The pressure at which Ta2NbVC3 (R3m) reaches a target lattice parameter c

We ask at which pressure the lattice parameter c of Ta2NbVC3 (R3m) reaches 29.445 Å, within 0.030 Å. We answer this with PBEsol calculations in VASP 6.6.1. Calculations are available only at 0, 5, 10 and 15 GPa.

Our first run uses 0 GPa and returns 29.632 Å. The current result is too high. It is known that pressure usually shortens the lattice parameters. This points to 5 GPa, which yields 29.425 Å. It matches 29.445 Å within the tolerance. The search ends after two runs. The exact value 29.445 Å corresponds to roughly 4.52 GPa, by interpolation between the runs.